We sought the biaxial strain in the (0001) plane at which the band gap of Al2Ga6AsP7 (P3m1) reaches 1.17 eV to within 0.01 eV, using PBEsol calculations in VASP. Runs are available at 0, +0.75, +1.5 and +2.25 % and at no other settings.

The first run was performed at +1.5 % and gave 1.01 eV.

The result lies below the target. To establish the trend, a second point was calculated at 0 %, giving 1.17 eV. The result is within the tolerance, and no further runs were needed. In total the search took two runs.